### A search for a set density across crystals of space group Cmce

The task is to find which of 9 crystals of space group Cmce has a density of 6.646 g/cm³, within 0.200 g/cm³. We calculate the density one candidate at a time with PBEsol in VASP 6.6.1. We have the mean atomic mass for all candidates in advance, as listed here.

```
candidate  mean atomic mass (u)
Ni                           59
H                             1
Rh                          103
As                           75
Si                           28
Te                          128
SnO                          67
Sr                           88
In                          115
```

Within crystals of space group Cmce, a higher mean atomic mass mostly means a higher density, as earlier results show. This trend steers the selection.

1. First, Sr yields 2.786 g/cm³.
2. That is too low, so the next candidate has a higher mean atomic mass: In, at 115 u. It gives 6.730 g/cm³.

The result lies within the tolerance, so this is the crystal we look for, found after two runs.